The transverse speed of sound across crystals of two elements: a search for one value

Which of 16 crystals of two elements has a transverse speed of sound of 1.65 km/s, within 0.20 km/s? We calculate the transverse speed of sound with r2SCAN+D4 in VASP 6.6.1, one candidate at a time.

Previous calculations supply the mean nearest-neighbour distance for all candidates, which the table shows.

```
candidate             mean nearest-neighbour distance (Å)
In2Au (antifluorite)                                2.836
MgS (zinc blende)                                   2.440
BeS (zinc blende)                                   2.103
ZnTe (zinc blende)                                  2.636
InN (zinc blende)                                   2.161
GaP (zinc blende)                                   2.352
CaTl (CsCl type)                                    3.334
LaBi (rock salt)                                    3.320
BeTe (zinc blende)                                  2.442
BeSe (zinc blende)                                  2.230
Ga2Au (antifluorite)                                2.630
MgTe (zinc blende)                                  2.787
BN (zinc blende)                                    1.562
MgO (zinc blende)                                   1.969
CdS (rock salt)                                     2.719
Cu2O (Pn-3m)                                        1.838
```

Among crystals of two elements, a larger mean nearest-neighbour distance mostly goes with a lower transverse speed of sound, according to earlier results. This guides our next pick.

We begin the search with InN and obtain 2.83 km/s.

The value is too high. Next comes MgS, whose mean nearest-neighbour distance of 2.440 Å is larger, and it gives 3.18 km/s.

The result for MgS moves away from the target, against the rule of thumb, so the mean nearest-neighbour distance does not decide everything. Since the value lies above the target, we move to a larger mean nearest-neighbour distance and take MgTe, at 2.787 Å. It yields 1.89 km/s.

A straight line through the last two results puts the target at a mean nearest-neighbour distance of about 2.852 Å. Of the candidates left, In2Au comes nearest (2.836 Å), and it gives 1.51 km/s.

So this is the crystal we want. The search takes four runs in total.